Using TASK in GPAW, we calculate the band gap of 12 crystals that contain indium one by one until a value of 1.26 eV, within 0.09 eV, is found. The crystal structures had been relaxed with PBEsol before these calculations. The table below gives the known mean atomic mass for every candidate.

```
candidate    structure  mean atomic mass (u)
AlInAsP           Pmm2                    62
YScInN3           Imm2                    48
InF3         ReO3 type                    43
InSb       zinc blende                   118
In2TeS          Pmn2_1                    97
YInN2             R-3m                    58
AlGa2InP4        I-42m                    51
AlIn2Sb3          P3m1                   104
InN           wurtzite                    64
GaInAsP           Pmm2                    73
Al7InN8           P3m1                    26
In2SbAs           P3m1                   107
```

Among crystals that contain indium, a higher mean atomic mass mostly goes with a smaller band gap, according to earlier results. The search uses this trend.

The first candidate is In2SbAs, with a calculated band gap of 0.00 eV. Being below the target, the result calls for a lower mean atomic mass. The next candidate, In2TeS at 97 u, gives 1.32 eV. It is the crystal that was looked for, and the search ends here.